### Screening aluminium-doped crystals for a wanted value of the maximum gap near the Fermi level

Target: a maximum gap near the Fermi level of 0.5 eV, within 0.1 eV, among 11 aluminium-doped crystals. Method: PBE in GPAW, one candidate per run. The table below summarises the distance to the site's neighbours for each candidate, taken from earlier calculations.

| candidate | crystal structure | defect | mean distance to neighbours (Å) |
|---|---|---|---|
| Cs2SnCl6 | Fm-3m | Al-doped, cell of 36 atoms | 2.34 |
| SiGe3 | R3m | Al-doped, cell of 28 atoms | 2.48 |
| Si4Ge | R3m | Al-doped, cell of 30 atoms | 2.45 |
| ZnCdSeS | R3m | Al-doped, cell of 28 atoms | 2.38 |
| SiSnC2 | R3m | Al-doped, cell of 28 atoms | 2.09 |
| Mg5Zn3O8 | C2/m | Al-doped, cell of 32 atoms | 1.98 |
| Si3Sn | R3 | Al-doped, cell of 24 atoms | 2.53 |
| Rb2PbO3 | Cmc2_1 | Al-doped, cell of 36 atoms | 1.90 |
| KAgGeF6 | F-43m | Al-doped, cell of 36 atoms | 1.86 |
| ZnGeO3 | R-3 | Al-doped, cell of 40 atoms | 1.94 |
| Cd3SeS2 | P3m1 | Al-doped, cell of 36 atoms | 2.44 |

A guide for the search comes from earlier results for aluminium-doped crystals. Within this group, a larger distance to the site's neighbours mostly goes with a smaller maximum gap near the Fermi level. Candidate 1 is Al-doped Mg5Zn3O8, giving 2.2 eV. Because the last result exceeds the target, Al-doped Si4Ge is taken next for its larger distance to the site's neighbours of 2.45 Å. Its result is 0.5 eV. The deviation is within the tolerance. The crystal sought has therefore been found after two runs.